For Ge3SnTeSe3 (Pm), we look for the shear strain between [010] and [100] that gives a band gap of 0.481 eV, accepting a deviation of 0.004 eV. The runs are done with GPAW with local orbitals at the LDA level. We took the crystal structures from an earlier relaxation with r2SCAN+rVV10. Each run must use one of the settings 0, +1.12, +2.25 and +3.38 %. Other settings are not available.

At 0 %, the first calculation gives 0.517 eV.

The first run used a setting at one end of the available range, and its result came out too high. Only settings on one side are left to try, so the next run uses +1.12 %. It gives 0.514 eV.

Right direction, not far enough. A run at +2.25 % gives 0.483 eV.

With this, the target of 0.481 eV is met within the tolerance, and the search stops.